This entry looks for the biaxial strain in the (001) plane at which NbMo5 (Cmmm) has a density of 10.238 g/cm³, within 0.020 g/cm³. The runs use PBEsol in VASP. Runs are available only at -1, 0, +1 and +2 %.

The first calculation is done at 0 %. It gives 10.118 g/cm³.

The value so far is too low. It is known that stretching a crystal usually lowers its density. The next setting is therefore -1 %. It gives 10.228 g/cm³.

This lies close enough to the target of 10.238 g/cm³. The search stops after two runs.